## Selecting from crystals of two elements by density

Among 14 crystals of two elements, one with a density within 0.40 g/cm³ of 2.59 g/cm³ is sought. Calculations with optB86b-vdW in VASP 6.6.1 are run for one candidate at a time. Known values of mean atomic mass for all candidates are listed here.

| candidate | structure | mean atomic mass (u) |
|---|---|---|
| MoS2 | P6_3/mmc | 53 |
| Cr3B4 | Immm | 28 |
| InS | R3m | 73 |
| Cu3Ag | I4/mmm | 75 |
| TiO2 | P4_2/mnm | 27 |
| KBr | CsCl type | 60 |
| CaSi | Cmcm | 34 |
| NiSi | P2_13 | 43 |
| Co3Pt | Cu3Au type | 93 |
| ZrGe | rock salt | 82 |
| NbIr | P4/mmm | 143 |
| InAg2 | P6_3/mmc | 110 |
| AlAg | P2_13 | 67 |
| BeS | zinc blende | 21 |

For crystals of two elements, earlier results suggest that the density is mostly higher where the mean atomic mass is higher. Candidates are chosen with this in mind.

The search begins with NbIr, which gives 14.94 g/cm³.

With the result too high, Cr3B4 follows, having a lower mean atomic mass of 28 u. It gives 5.95 g/cm³.

Too high. The search turns to BeS, whose mean atomic mass of 21 u is lower, and finds 2.36 g/cm³.

That makes it the crystal sought, and the search stops after three runs.